**Screening of crystals of space group I-42m for a chosen volume per atom**

Among 10 crystals of space group I-42m, we search for one with a volume per atom of 11.610 Å³ within 0.900 Å³. Candidates are computed one by one using PBE in VASP. The mean atomic mass of each candidate is already known and listed below.

```
candidate	mean atomic mass (u)
CaZrAl2O6	28.1
YAlIn2N4	50.2
Al2GaBN4	23.8
Sm4Mn3Sb8	116.0
RbZr2InO6	47.9
Li3AsTe4	75.8
Li3BiTe4	92.5
BaZrAl2S6	47.5
Li3SbTe4	81.6
Li3PTe4	70.3
```

Earlier results for crystals of space group I-42m indicate that those with a higher mean atomic mass mostly have a larger volume per atom, which is used to guide the search.

First in line is Li3BiTe4, with a volume per atom of 33.396 Å³.

Since the value is too high, CaZrAl2O6 is tried next, having a lower mean atomic mass of 28.1 u. It yields 10.052 Å³.

Next is BaZrAl2S6, whose mean atomic mass of 47.5 u is higher. Its result is 20.229 Å³.

Combining the completed calculations with the search criterion places the mean atomic mass of the sought crystal between 28.1 u and 47.5 u. None of the untested candidates lies within this window. Among the crystals computed so far, CaZrAl2O6 came closest, with 10.052 Å³.